I searched for the strain along [0001] under uniaxial stress that gives SiGe (P3m1) a density of 3.754 g/cm³, accepting a deviation of 0.005 g/cm³. All runs used PBE with VASP. Please keep in mind that only -2, -1, 0, +1 and +2 % can be computed. Intermediate settings are not accessible.

At -2 %, the calculation gives 3.860 g/cm³. Because stretching a crystal usually lowers its density, and the current value is too high, the appropriate next step is -1 %. The run there gives 3.833 g/cm³.

Linearly, the target would be reached at about +1.9 %. The nearest setting available is +2 %, and it yields 3.753 g/cm³. This agrees with 3.754 g/cm³ within the tolerance, so no further runs are needed.